The question was which of these 11 films that contain aluminium has a work function of 3.430 eV, give or take 0.050 eV. I ran the candidates one by one with PBEsol in GPAW. Below is what earlier calculations give for the mean nearest-neighbour distance of each candidate.

\begin{tabular}{lrrr}
\hline
candidate & crystal structure & film & mean nearest-neighbour distance (Å) \\
\hline
YAl(110) & CsCl type & 10.1 Å & 3.065 \\
Al3CoNi2(110) & P4/mmm & 4.0 Å & 2.461 \\
MnAlGe(100) & P4/nmm & 7.7 Å & 2.478 \\
TiAl6Ni(010) & C2/m & 7.8 Å & 2.574 \\
MnAl2Pt3(110) & – & 13 Å, Mn at the surface & 2.583 \\
Al2Cu(101) & I4/mcm & 11.3 Å & 2.497 \\
AlFeCoNi(110) & P4mm & 8.1 Å & 2.389 \\
HfAl2(10-10) & P6\_3/mmc & 13.5 Å & 2.716 \\
GaAlSb2(11-20) & R3m & 6.5 Å & 2.651 \\
Al12Mo(001) & Im-3 & 7.5 Å & 2.675 \\
AlAg(10-10) & R-3m & 6.7 Å & 2.660 \\
\hline
\end{tabular}

I chose by mean nearest-neighbour distance. In earlier results for films that contain aluminium, crystals with a larger mean nearest-neighbour distance mostly have a smaller work function.

AlAg(10-10) came first, with a result of 4.345 eV. The value was too high, so the next candidate needed a larger mean nearest-neighbour distance. YAl(110) has 3.065 Å. Its result was 3.331 eV. That is too low, so I picked a crystal with a smaller mean nearest-neighbour distance: HfAl2(10-10), at 2.716 Å. It gave 3.966 eV. The search came up empty after three runs. For a target of 3.430 eV, the results and the search rule say the mean nearest-neighbour distance should lie between 2.716 Å and 3.065 Å. No untried candidate does. YAl(110) was the closest, at 3.331 eV.